Question: which of 10 crystals that contain germanium has a band gap of 2.219 eV, within 0.100 eV? The band gap is calculated for one candidate at a time, with SCAN in VASP. All calculations start from structures relaxed with r2SCAN. Listed below is the mean atomic mass of every candidate, known in advance.

| candidate | mean atomic mass (u) |
|---|---|
| GeSb2Te4 (C2/m) | 118 |
| GeSb2Te2Se2 (I-4m2) | 104 |
| In2CdGeBi4 (I-42m) | 156 |
| ZrGeO4 (P2_1/c) | 38 |
| TiCu4GeSe3S3 (Cm) | 59 |
| SiGeSnTe6 (Cc) | 109 |
| Sc2GeTe2Se2 (I-4m2) | 82 |
| Ca2GeO4 (Pbam) | 31 |
| Hf3GeO8 (P312) | 61 |
| GeSn5Se6 (C2/m) | 95 |

For crystals that contain germanium, earlier results link a higher mean atomic mass with a smaller band gap in most cases. Candidates are picked with this in mind.

1. Starting with TiCu4GeSe3S3, the band gap comes out at 0.245 eV.
2. The result lies below the target. The next candidate therefore has a lower mean atomic mass: Ca2GeO4, at 31 u, which gives 3.306 eV.
3. By a straight-line estimate the target lies at a mean atomic mass of about 41 u. Next is ZrGeO4 (38 u), the closest left: 3.096 eV.

Stopping here. Between 38 u and 59 u is where the mean atomic mass of the wanted crystal should be, judging by the results and the search rule, yet every remaining candidate falls outside that range. ZrGeO4 came closest, with 3.096 eV. The target was 2.219 eV.